## Finding the biaxial strain in the (0001) plane that gives GeSn (P3m1) a chosen volume per atom

The volume per atom of GeSn (P3m1) is to be brought to 27.9 Å³, within 0.1 Å³, by a suitable choice of biaxial strain in the (0001) plane. The calculations use GFN1-xTB in tblite. Runs are possible at -2, -1, 0, +1 and +2 %, and not at any setting in between.

At −1 %, the first run yields 28.2 Å³. It is known that stretching a crystal usually gives it more volume. As the value obtained so far is too high, the search moves to −2 %, and the result there is 27.9 Å³. The result lies within the tolerance, and the search stops here.